Crystals that contain tin: selection by density

Calculations with AM05 in SIESTA are made for one candidate at a time to find which of 11 crystals that contain tin has a density of 3.73 g/cm³ to within 0.20 g/cm³. The known mean atomic mass of each candidate is listed below.

| candidate | mean atomic mass (u) |
|---|---|
| V4Ge5Sn (I-4) | 68.56 |
| Si6GeSn (R3m) | 44.98 |
| MgSnO2 (P4/nmm) | 43.75 |
| SrSnO3 (I4/mcm) | 50.87 |
| Tl2GeSnCl6 (Pm) | 81.28 |
| SnPbO3 (I4/mcm) | 74.78 |
| Si14GeSn (P-42m) | 36.53 |
| Au5Sn (R32) | 183.93 |
| HfSiGe3SnN8 (Pm) | 46.80 |
| InNi9Sn2 (P-6m2) | 73.37 |
| SiGe2SnO8 (P3m1) | 35.00 |

Earlier results for crystals that contain tin show that those with a higher mean atomic mass mostly have a higher density. This guides the choice of candidates. MgSnO2 is calculated first and gives 5.20 g/cm³. The value exceeds the target. Next is SiGe2SnO8, which has a lower mean atomic mass (35.00 u). Result: 2.63 g/cm³. The value falls short of the target. Next is Si14GeSn, which has a higher mean atomic mass (36.53 u). Result: 2.86 g/cm³. Search closed without a match. From the results so far and the rule guiding the search, the wanted crystal should have a mean atomic mass between 36.53 u and 43.75 u, yet none of the untried candidates falls in that range. The closest result was that of Si14GeSn, at 2.86 g/cm³.